A hunt through crystals of space group P6/mmm for a target density

Which of 13 crystals of space group P6/mmm has a density of 12.37 g/cm³, within 0.30 g/cm³? To find out, we calculate the density with r2SCAN in VASP 6.6.1, one candidate at a time. The mean atomic mass of every candidate is already known:

| candidate | mean atomic mass (u) |
|---|---|
| KCl | 37.27 |
| Cd2Ru | 108.63 |
| TiBe12 | 12.00 |
| LiH3O2 | 6.99 |
| SiSn2 | 88.50 |
| Na | 22.99 |
| Te | 127.60 |
| As2Se | 76.27 |
| Nb | 92.91 |
| Hg | 200.59 |
| PbO2 | 79.73 |
| GaGe2 | 71.66 |
| CdTe | 120.00 |

Earlier results for crystals of space group P6/mmm offer a useful guide: those with a higher mean atomic mass mostly have a higher density as well.

Our first calculation, for Na, gives 1.00 g/cm³.

That is too low, so the next pick has a higher mean atomic mass: Hg, at 200.59 u. It gives 12.17 g/cm³.

That matches the target of 12.37 g/cm³, so this crystal is the one the search was after.